To find a density of 3.24 g/cm³, within 0.50 g/cm³, among 9 crystals of space group I-42m that contain phosphorus, I ran PBEsol calculations in Quantum ESPRESSO 7.5 for one candidate after another.

The mean atomic mass of each candidate is already known and is listed below.

```
candidate  mean atomic mass (u)
In8As7P                   92.12
AlIn3P4                   61.92
Al3InP4                   39.96
W3P                      145.62
AgAu2PSe4                106.08
Re3P                     147.40
Al2GaInP4                 45.30
Mo3P                      79.71
Nb3P                      77.42
```

For crystals of space group I-42m that contain phosphorus, previous results indicate that the mean atomic mass and the density tend to rise together: where the mean atomic mass is higher, the density is mostly higher as well. This informs the order of candidates.

For the first candidate, Mo3P, the density comes out as 9.30 g/cm³. Since the result is above the target, I chose a crystal with a lower mean atomic mass, namely Al3InP4 (39.96 u), which gave 3.09 g/cm³. That matches the target of 3.24 g/cm³, so this crystal is the one looked for.